Finding the biaxial strain in the (001) plane that gives Sr2ZnN2 (I4/mmm) a chosen density

Problem: find the biaxial strain in the (001) plane for which the calculated density of Sr2ZnN2 (I4/mmm) lies within 0.01 g/cm³ of 4.60 g/cm³. Method: PET-MAD-S 1.6, in UPET 0.3.1. Only the following settings are available for runs: 0, +0.75, +1.5 and +2.25 %.

A first calculation at +2.25 % yields 4.55 g/cm³. Our current result is too low. We know that stretching a crystal usually lowers its density, and this tells us to move to +0.75 %. There the value is 4.66 g/cm³. The linear estimate from the last two runs is about +1.57 %. The nearest setting we can use is +1.5 %, and it yields 4.60 g/cm³. We can stop here: at +1.5 % the value is 4.60 g/cm³, close enough to the target of 4.60 g/cm³.